Adjusting the biaxial strain in the (010) plane to set the volume per atom of Ge2SnO6 (C2)

For Ge2SnO6 (C2), the aim was to find the biaxial strain in the (010) plane at which the volume per atom came to 14.88 Å³, to within 0.04 Å³. This was done by calculations with PBEsol, using Quantum ESPRESSO. No settings other than -2, -1, 0, +1 and +2 % could be used for the runs.

The value obtained in the first run, at 0 %, was 14.68 Å³.

The value obtained so far was too low. Since stretching a crystal usually gives it more volume, the next run used +2 %, which gave 15.08 Å³.

A straight line through the last two runs reached the target at about +1.0 %. The nearest available setting was +1 %, which gave 14.88 Å³.

With this value inside the tolerance, the search was complete after three runs.

The complete record of runs, in the order in which they were made, is given in the following table.

```
strain (%)  volume per atom (Å³)
0                          14.68
2                          15.08
1                          14.88
```